Target strain normal to the plane of Ga2O3 (R-3c): scan in biaxial strain in the (0001) plane

Target: strain normal to the plane of Ga2O3 (R-3c) equal to 0.7 % (tolerance 0.1 %). Varied: biaxial strain in the (0001) plane. Method: PBE, VASP 6.6.1. No runs are provided outside the set -1, -0.5, +0.5 and +1 %.

Run 1: −0.5 %, result 0.4 %. Value so far: too low. Physically, a crystal that is stretched in a plane usually gets thinner across it. The search therefore moves to −1 %, with the result 0.7 %. This is within the tolerance, and the search ends.